### The maximum zone-centre phonon frequency without LO shift of crystals of space group P4/mmm that contain iridium and the choice of a crystal

The task is to find which of 9 crystals of space group P4/mmm that contain iridium has a maximum zone-centre phonon frequency without LO shift of 197 cm⁻¹, within 9 cm⁻¹. The maximum zone-centre phonon frequency without LO shift is calculated with SevenNet-l3i5 in SevenNet, one candidate at a time. Before any calculation, we have the mean atomic mass of each candidate, as listed below.

```
candidate   mean atomic mass (u)
FeNiIr2                    124.7
TaCo2Ir                    122.8
Sc2V2CuIr                   74.6
TaCuIr2                    157.2
Al4CoRhIr2                  81.8
CuIr                       127.9
Cu7Ir                       79.6
Al4CuIr                     60.6
BaSrIr2O6                   70.5
```

In earlier results for crystals of space group P4/mmm that contain iridium, the crystals whose mean atomic mass is higher mostly have a maximum zone-centre phonon frequency without LO shift that is lower. This trend guides the choice.

The first candidate is BaSrIr2O6, whose maximum zone-centre phonon frequency without LO shift comes out as 574 cm⁻¹. To bring the value down, we move to a higher mean atomic mass and take TaCuIr2, at 157.2 u. The calculation gives 173 cm⁻¹. Too low. Following the rule of thumb, we choose CuIr, whose mean atomic mass of 127.9 u is lower, and find 193 cm⁻¹. Its result lies within the tolerance of the target, so this is the crystal sought, found after three runs.